Finding the biaxial strain in the (0001) plane at which Al3Ga2As2P3 (R3m) reaches the wanted strain normal to the plane

The question was what biaxial strain in the (0001) plane brings the strain normal to the plane of Al3Ga2As2P3 (R3m) to −0.556 %, give or take 0.070 %. I searched for the answer with PET-OMat-S in UPET 0.3.1. Of all the settings, only -1.5, -0.75, +0.75 and +1.5 % are open to me for runs.

The first calculation was at +1.5 %. It came out at −0.673 %. The value so far was too low. Since a crystal that is stretched in a plane usually gets thinner across it, I knew which side to go to, and the next run at −0.75 % gave 0.349 %. The results at −0.75 % and +1.5 % enclose the target, and a run at +0.75 % between them gave −0.342 %. I could not find a setting within the tolerance. The target, −0.556 %, lies between what I got for +0.75 % and for +1.5 %, which are next to each other in the list. +1.5 % is closer, with −0.673 %, and linear interpolation suggests the target would be reached near +1.23 %.